## Finding the right share of Pb replaced by Mg for a target Young's modulus of PbSe (rock salt)

The question here: at what share of Pb replaced by Mg does the Young's modulus of PbSe (rock salt) reach 91.29 GPa, within 2.00 GPa? We answer it with PBEsol calculations in VASP. Only the settings 0, 25, 50, 75 and 100 % can actually be computed here.

The first run, at 100 %, gives 108.95 GPa. We started at the edge of the range and landed too high. From here the search can only go one way, so we try 75 %. This gives 90.85 GPa.

That is within the tolerance, so the search ends here after two runs. Interpolated between the runs, the setting for exactly 91.29 GPa comes out near 75.6 %.